Among 8 crystals of the ReO3 type that contain oxygen, the aim was to find one with a lattice parameter a of 3.85 Å within 0.04 Å. The lattice parameter a was calculated for one candidate at a time with PBE in VASP. The table below lists the mean atomic mass, known in advance for each candidate.

```
candidate  mean atomic mass (u)
Te3O                        100
Zn3O                         53
Bi3O                        161
Ni3O                         48
SnO3                         42
GaO3                         29
SiO3                         19
WO3                          58
```

Earlier results for crystals of the ReO3 type that contain oxygen showed that those with a higher mean atomic mass mostly had a larger lattice parameter a. This guided the choice of candidates. The first candidate was Zn3O, for which the lattice parameter a came out as 4.21 Å. Since the value exceeded the target, the next candidate had a lower mean atomic mass. This was SiO3 (19 u), which gave 3.47 Å. According to a linear estimate, the target corresponded to a mean atomic mass of about 36 u. The next candidate was SnO3 (42 u), which gave 4.09 Å. Fitting a straight line to the last two points gave a mean atomic mass of roughly 33 u for the target. The candidate nearest to this, GaO3 (29 u), gave 3.87 Å. This crystal met the requirement, and the search ended after four runs.